To find the biaxial strain in the (001) plane that gives ZnCd2Se3 (I-4m2) a volume per atom of 27.035 Å³ within 0.020 Å³, I ran r2SCAN calculations in VASP. The available settings for runs are 0, +1, +2 and +3 %, and no others.

Run one, at 0 %: 26.724 Å³.
The value so far is too low. Since stretching a crystal usually gives it more volume, the next run was +1 %, which gave 26.900 Å³.
From a straight line through the last two points, the target falls at about +1.8 %. At +2 %, the nearest setting, the result is 27.037 Å³.
The result is within the tolerance. The search is finished after three runs.